The minimum direct gap of crystals of space group Cm and a search for a target value

Using SIESTA 5.4.2 with LDA, the minimum direct gap is calculated for one candidate at a time, to find which of 12 crystals of space group Cm has a value of 1.3 eV, within 0.1 eV. For the relaxation of the crystal structures, PBEsol was used, a different method from the one behind these values. Each candidate's mean atomic mass is known in advance and appears in the table below.

```
candidate    mean atomic mass (u)
Zn2Al3GaO8                  29.24
Al2GaInSb4                  90.69
Si9Ge                       32.54
AlGaIn2As3P                 72.76
HfTi3O8                     37.51
GaInN2                      53.14
ZrTiO4                      33.85
Al2B3PN4                    17.34
GaAlN2                      31.18
Ga2InBN4                    40.14
Mg5SnO6                     28.02
Ga2In3N5                    55.39
```

Among crystals of space group Cm, the minimum direct gap has mostly been found to decrease as the mean atomic mass becomes higher in earlier results, so this helped decide which candidate to try next. The first candidate is GaAlN2, and its minimum direct gap comes out as 3.1 eV. The value is too high. The next choice is therefore AlGaIn2As3P, which has a higher mean atomic mass of 72.76 u, and its result is 0.4 eV. The last two results give a straight line. The target lies at a mean atomic mass of about 58.90 u. Of the candidates left, Ga2In3N5 is closest (55.39 u). It gives 0.3 eV. Against the rule of thumb, Ga2In3N5 gives a value further from the target. So the mean atomic mass is only a rough guide, and more candidates are tried. Since the result is below the target, a crystal with a lower mean atomic mass is chosen next. This is HfTi3O8, whose mean atomic mass is 37.51 u, and it gives 3.0 eV. A straight line through the two latest results points to a mean atomic mass near 48.77 u. The remaining candidate closest to this is GaInN2 (53.14 u). The calculation yields 0.6 eV. A linear estimate points to a mean atomic mass of about 48.58 u. Among the remaining crystals, Ga2InBN4 is closest (40.14 u). For it, 1.3 eV is found. This is within the tolerance of the target, so this crystal is the one that was looked for.